The task is to find the share of Si replaced by Ga that brings the lattice parameter c of NiPtIr2Si4 (Pm) to 6.1068 Å, within 0.0090 Å. Each run is a calculation with PBE in VASP 6.6.1. The allowed settings are 0, 6.25, 12.5 and 25 %, and no others.

The first run is at 25 %. It gives 6.2006 Å. The first setting lies at the end of the range. Its value is too high. So the search continues on the one side that is left, with 12.5 %. This gives 6.1025 Å. This lies within the tolerance, so we are done. For exactly 6.1068 Å, interpolation between the runs suggests about 13.05 %.